This section looks for the strain along [100] under uniaxial stress that brings the volume per atom of Li5TaO5 (C2/m) to 10.096 Å³ within 0.010 Å³. Each run is an optB88-vdW calculation in SIESTA 5.4.2. Calculations are limited to this set: -1.6, -0.8, 0, +0.8 and +1.6 %.

The first setting is 0 %, which gives 9.991 Å³. It helps to remember that stretching a crystal usually gives it more volume. Our value is too low, so +1.6 % is the next setting on the right side, and it gives 10.102 Å³. This is within the tolerance of the target, so the search stops here.